Matching a set Debye temperature within a group of crystals of three elements

Calculations with PBE in CP2K 2026.2 search 10 crystals of three elements for a Debye temperature of 386.19 K, within 10.00 K. One candidate is calculated at a time.

For all candidates, the mean atomic mass is known in advance. The values are as follows.

| candidate | mean atomic mass (u) |
|---|---|
| SiGe3Pb2 (Cm) | 110.06 |
| ScInN2 (P4/mmm) | 46.95 |
| GaAlP2 (P3m1) | 39.66 |
| Al2SbAs (P-4m2) | 62.66 |
| TiVGe2 (Pmm2) | 61.02 |
| Sc3AlSi (Pm-3m) | 37.99 |
| Hf4ZnPt (C2/m) | 162.40 |
| SnPbTe2 (P4/mmm) | 145.28 |
| Al2CuRh (P2/m) | 55.10 |
| Sn3PbTe4 (Pm-3m) | 134.22 |

Among crystals of three elements, a higher mean atomic mass mostly goes with a lower Debye temperature, according to earlier results. The search made use of this.

The search begins with ScInN2, which gives 596.41 K.

This lies above the target. A higher mean atomic mass is needed. Sn3PbTe4 has 134.22 u and gives 205.97 K.

This falls short of the target. Al2SbAs is chosen next, since its mean atomic mass of 62.66 u is lower. The result is 329.35 K.

The result is too low. The next crystal, Al2CuRh, has a lower mean atomic mass of 55.10 u. It yields 409.02 K.

A linear estimate from the last two results gives a mean atomic mass of about 57.27 u. The closest remaining crystal is TiVGe2, at 61.02 u. Its result is 385.04 K.

This crystal is the one sought. The search needed five runs in total.